The mean nearest-neighbour distance of ScAlN2 (P4/mmm) depends on the pressure, and the task is to find the setting at which it equals 2.139 Å within 0.001 Å. All calculations use PET-OMat-S in UPET. The calculations are possible at the settings 0, 3, 6 and 9 GPa and at no others.

As a starting point, a run at 0 GPa yields 2.166 Å. So far the value is too high. Since pressure usually brings the atoms closer together, the next setting should lie on the side that corrects this, and 6 GPa was chosen. It gave 2.147 Å. A linear estimate from the last two points puts the target at roughly 8.5 GPa. The next run is therefore made at 9 GPa, the nearest available setting, and gives 2.139 Å. This is close enough to the target to end the search, which took three runs in total.